Which of 15 crystals that contain silicon has a density of 6.4 g/cm³, within 0.1 g/cm³? To find out, the density is calculated with PBE in CP2K, one candidate at a time. The table below lists the mean atomic mass of each candidate, which is already known.

| candidate | mean atomic mass (u) |
|---|---|
| Mg2Cu4SiSn (P-3m1) | 56 |
| TiSiO4 (P6_3mc) | 23 |
| SiC (R-3m) | 20 |
| CoRu3Si8 (Pm-3m) | 49 |
| MgZnSi2O6 (R3) | 24 |
| Zr2PtWSi4 (Pm) | 84 |
| Si5Ge3Sn4 (Cm) | 69 |
| TiMoSi4 (F222) | 43 |
| TiNbSi2 (Pmmm) | 49 |
| Hf2SiGeO8 (Cm) | 49 |
| SiGe6Sn5 (P31m) | 88 |
| HfSi5Ge6 (C2) | 63 |
| TiTaSi4 (Amm2) | 57 |
| SrZrCu4Si4 (P4mm) | 55 |
| SiGe2C (P3m1) | 46 |

Past results for crystals that contain silicon suggest that a higher mean atomic mass mostly comes with a higher density. The search leans on that tendency when picking candidates.

First in line is Zr2PtWSi4, with a calculated density of 8.4 g/cm³.

The value lies above the target. A lower mean atomic mass is needed, and TiTaSi4, with 57 u, gives 6.4 g/cm³.

This is within the tolerance of the target value, so this crystal is the answer.